What biaxial strain in the (100) plane gives BaSn2PbO6 (Amm2) a minimum direct gap of 2.04 eV, within 0.03 eV? PBEsol calculations in ABINIT provide the answer. Calculations are available only at -4.5, -3, -1.5 and 0 %.

Starting at 0 %, the value is 1.62 eV. Too low at the end of the range: the first run leaves only one side to search. Running −1.5 % next gives 1.84 eV. A linear estimate from the last two runs puts the target near −2.9 %. The closest available setting is −3 %, which gives 2.05 eV. The search therefore ends, since the result is within the tolerance.